# Search among crystals that contain hafnium for a target band gap

Among 11 crystals that contain hafnium, one with a band gap of 0.76 eV within 0.03 eV is searched for. Each candidate is calculated in turn with optB86b-vdW using VASP 6.6.1. Prior to these calculations, the structures had been relaxed with PBE+D3(BJ). The candidates are listed with their known mean atomic mass.

```
candidate   structure  mean atomic mass (u)
ZrHfTaSe6          Cm                   103
HfPt2Se6         C2/m                   116
Hf2TiS6          C2/m                    66
HfS3           P2_1/m                    69
HfNbSe4          C2/m                    98
Hf2TeS3          P3m1                    97
Hf2TiSe6          R-3                    98
Hf5Se7S3           Cm                   103
Zr2HfTiS8        Amm2                    55
HfSn2Se3S3       P3m1                    83
HfPtS4           P2/m                    84
```

The choice is guided by a trend seen in earlier results for crystals that contain hafnium: as the mean atomic mass rises, the band gap mostly falls. A band gap of 0.00 eV is obtained for HfNbSe4, the first candidate. This is too low, so a crystal with a lower mean atomic mass is taken next: Zr2HfTiS8, with 55 u. It gives 0.76 eV. This matches 0.76 eV within the tolerance, so the search is concluded with this crystal.